Searching crystals of space group P-3m1 for a wanted bulk modulus

Which of 16 crystals of space group P-3m1 has a bulk modulus of 42 GPa, within 1 GPa? We calculate the bulk modulus for one candidate at a time, with rVV10 in the unnamed plane-wave code.

From earlier calculations we already know the volume per atom for each candidate:

```
candidate  volume per atom (Å³)
Sc4GeTe7                   30.3
Hf3MoS8                    21.6
TaWSe4                     22.2
MgGe2Br6                   29.0
Ga2CuS4                    20.4
Y2Ge2Te5                   32.2
V2Pd3S8                    23.0
Al2Cd2Se5                  25.5
TaWS4                      19.3
ZrNb3S8                    20.6
PtTeSe                     24.1
ZnCdC2N4                   12.3
Ta3NbS8                    20.0
TaWTe4                     27.4
HgGe2Br6                   30.1
Ge2Sb2Te5                  31.6
```

Earlier results for crystals of space group P-3m1 show that those with a larger volume per atom mostly have a lower bulk modulus. We use this to guide the choice.

The calculation for MgGe2Br6, the first candidate, gives 21 GPa. Too low. We pick a crystal with a smaller volume per atom, V2Pd3S8 (23.0 Å³), and get 19 GPa. This is a step in the wrong direction: V2Pd3S8 breaks the rule of thumb. More than volume per atom matters here, and we keep looking. Since the value is too low, the next candidate has a smaller volume per atom: Ta3NbS8 with 20.0 Å³, giving 47 GPa. Since the value is too high, the next candidate has a larger volume per atom: Hf3MoS8 with 21.6 Å³, giving 42 GPa. This is the crystal we were looking for.